I was looking for one among 14 crystals that contain oxygen with an effective electron mass of 0.66 mₑ, to within 0.06 mₑ. Each candidate was calculated in turn in VASP 6.6.1 using mBJ. Before these runs, the structures had already been relaxed with HSE06.

Earlier calculations had given the minimum direct gap for every candidate, listed below.

| candidate | structure | minimum direct gap (eV) |
|---|---|---|
| BaPb3O4 | I4mm | 3.19 |
| Ta2O5 | C2/m | 4.72 |
| LaLu3Y2O9 | Cm | 5.02 |
| LuScNb2O8 | I-4m2 | 4.49 |
| SrCaSn2O6 | P4/mmm | 3.19 |
| CaGe2O5 | C2/c | 4.78 |
| Ba3Ti2SnO9 | P-3m1 | 3.45 |
| Ba2TaAlO6 | Fm-3m | 4.81 |
| CaSn2O5 | C2/c | 3.38 |
| Ba3HfTi2O9 | P-3m1 | 3.34 |
| SrSnO3 | Imma | 3.52 |
| Li8SnPbO8 | Amm2 | 3.49 |
| Ag2HgSiTe3O | Cm | 1.23 |
| CaSn2PbO6 | P4/mmm | 3.16 |

Among crystals that contain oxygen, earlier results showed minimum direct gap and effective electron mass mostly rising together: a larger minimum direct gap usually meant a larger effective electron mass. This guided the choice. First I calculated SrCaSn2O6. Its effective electron mass was 0.27 mₑ. Since the value was too low, I went for SrSnO3, with a larger minimum direct gap of 3.52 eV. It came out at 0.37 mₑ. From a linear estimate based on the last two results, the target corresponded to a minimum direct gap of roughly 4.48 eV. The closest remaining candidate was LuScNb2O8, at 4.49 eV, which gave 1.26 mₑ. After three runs, I stopped the search with nothing found. The target was 0.66 mₑ. The results and the search rule put the wanted minimum direct gap between 3.52 eV and 4.49 eV, and no candidate left untried had a minimum direct gap there. The nearest we got was SrSnO3, with 0.37 mₑ.